The question addressed is which of 16 crystals of two elements has a Debye temperature of 244.7 K, within 20.0 K. The Debye temperature is calculated one candidate at a time with PBE in the unnamed plane-wave code.

Earlier calculations provide the mean nearest-neighbour distance of every candidate, as shown below.

| candidate | mean nearest-neighbour distance (Å) |
|---|---|
| YPb3 (Cu3Au type) | 3.46 |
| CuSn4 (Ccce) | 2.81 |
| NbZn2 (cubic Laves) | 2.66 |
| Mo3B (Cmcm) | 2.33 |
| Si9Ge5 (R3m) | 2.39 |
| NbO2 (P4_2/mnm) | 2.03 |
| SrHg (CsCl type) | 3.47 |
| Ge3Pb (P-4m2) | 2.60 |
| HfO2 (I4_1/amd) | 2.07 |
| ScAg (CsCl type) | 2.98 |
| BN (wurtzite) | 1.57 |
| In2Pt (I4/mcm) | 2.86 |
| Pt5Rh3 (I4/mmm) | 2.77 |
| Si7Sn (P-43m) | 2.41 |
| RuP2 (Pnnm) | 2.29 |
| Ti3Ag (Cu3Au type) | 2.90 |

For crystals of two elements, it is known from earlier results that a larger mean nearest-neighbour distance mostly goes with a lower Debye temperature. Candidates are chosen with this in mind.

A first calculation was made for NbO2, giving 603.5 K. Since the result was too high, Si7Sn was chosen next for its larger mean nearest-neighbour distance of 2.41 Å. A value of 498.7 K was obtained. According to a straight line through the last two results, a mean nearest-neighbour distance of about 3.33 Å is needed. The nearest remaining candidate, YPb3 (3.46 Å), gave 107.1 K. A linear estimate from the last two results places the target near a mean nearest-neighbour distance of 3.09 Å. The closest remaining candidate is ScAg, at 2.98 Å, for which 260.5 K was obtained. This crystal is therefore taken to be the one sought, and the search is concluded after four runs.